We searched for the biaxial strain in the (0001) plane that brought the density of Ta2C (CdI2 type) to 15.23 g/cm³, to within 0.04 g/cm³, using PBE calculations in VASP. Only a fixed set of settings was available for the simulations: -2, -1, 0, +1 and +2 %.

At 0 %, the starting point, the result was 14.81 g/cm³. With the current value too low, the search drew on a basic fact: stretching a crystal usually lowers its density. Following it, the next run was made at −1 % and gave 15.02 g/cm³. A linear estimate from the last two runs put the target near −2.0 %, so the run was made at −2 %, the closest setting available. It gave 15.24 g/cm³. This matched 15.23 g/cm³ closely enough, and the search was complete.

The table below lists every run described above, in the order in which it was made.

| strain (%) | density (g/cm³) |
|---|---|
| 0 | 14.81 |
| −1 | 15.02 |
| −2 | 15.24 |